The target is an in-plane stress of 0.22 GPa ± 0.04 GPa for CuAgHgI4 (P222). The biaxial strain in the (001) plane is varied, and each setting is evaluated with PET-MAD-S 1.6 in UPET 0.3.1. Runs can be carried out at -2, -1, +1 and +2 % and at no other settings.

At +2 %, the first calculation yielded 0.42 GPa. Because more stretching needs more tensile stress, a result that is too high indicates on which side the next setting lies. +1 % was therefore run, giving 0.22 GPa. This lies within the tolerance, and the search was completed.